We sought the biaxial strain in the (010) plane at which the volume per atom of GaFe4Os2Sn (Amm2) reaches 13.12 Å³ within 0.03 Å³, using PBEsol calculations in VASP 6.6.1. Calculations are available only at the following settings: -2.4, -1.2, 0, +1.2 and +2.4 %.

An initial calculation at 0 % yields 13.28 Å³. It is known that stretching a crystal usually gives it more volume. As the value so far was too high, the search moved to −2.4 %, where the result was 12.99 Å³. A linear estimate from the last two results places the target near −1.3 %. At the closest available setting, −1.2 %, we obtain 13.12 Å³. With the target of 13.12 Å³ reproduced within the tolerance, the search is complete.